## Searching crystals of space group Pm-3m for a given effective hole mass

The question now is which of 10 crystals of space group Pm-3m has an effective hole mass of 1.000 mₑ, to within 0.030 mₑ. I calculate the effective hole mass with PBEsol in CP2K, one candidate at a time. The table below lists the band gap of every candidate, taken from earlier calculations.

```
candidate  band gap (eV)
Ca4Te3Se            1.56
Sr3PCl3             1.44
CsK3H4              2.37
Ca4S3O              2.21
Sr3AsBr3            1.33
Sr3SnTe4            0.64
Mg3NCl3             2.22
K4ICl3              4.45
Ca4SO3              2.77
K4I3Cl              3.94
```

For crystals of space group Pm-3m, I know from earlier results that the effective hole mass mostly rises with the band gap. Where I need a larger effective hole mass, I pick a candidate whose band gap is larger.

I start with Mg3NCl3, whose effective hole mass comes out at 0.815 mₑ. The value falls short, so I look for a larger band gap and pick CsK3H4, at 2.37 eV. Its result is 0.806 mₑ. Contrary to what the rule of thumb suggests, CsK3H4 is further from the target than before. The band gap alone does not settle the matter, so I go on. Since the value lies below the target, I choose a crystal with a larger band gap. This is K4I3Cl (3.94 eV), which gives 1.019 mₑ. The result lies within the tolerance of the target, which makes this the crystal I wanted.